## Finding the pressure for a set isotopically pure lattice thermal conductivity at 300 K in Al4C3 (R-3m)

The search varies the pressure until the isotopically pure lattice thermal conductivity at 300 K of Al4C3 (R-3m) matches 29.8 W/(m K) within 0.4 W/(m K), using PBEsol in VASP. Only the settings 0, 2, 4 and 8 GPa are available for this search.

The first run, at 0 GPa, gives 25.7 W/(m K).

The first result, from a setting at the end of the range, lies below the target. The remaining settings all lie on one side, and the search picks 4 GPa from them. This run returns 29.9 W/(m K).

This lies within the tolerance, so the search stops here.

Interpolation between the runs places exactly 29.8 W/(m K) at about 3.90 GPa.